SrTiZnNi2 (Amm2): determination of the biaxial strain in the (001) plane required for a specified volume per atom

This memo sets out a search for the biaxial strain in the (001) plane giving SrTiZnNi2 (Amm2) a volume per atom of 19.036 Å³ within 0.040 Å³, using PET-OMat-S calculations in UPET 0.3.1. Calculations can only be run at the following settings: -2, -1, 0, +1 and +2 %.

At 0 % the result is 18.844 Å³. Because stretching a crystal usually gives it more volume, a value that is too low points towards +2 %. That setting is run next and yields 19.186 Å³.

The last two runs, joined by a straight line, point to about +1.1 %. The run at +1 %, the nearest available, gives 19.046 Å³. This is within tolerance of the target, so the search ends after three runs.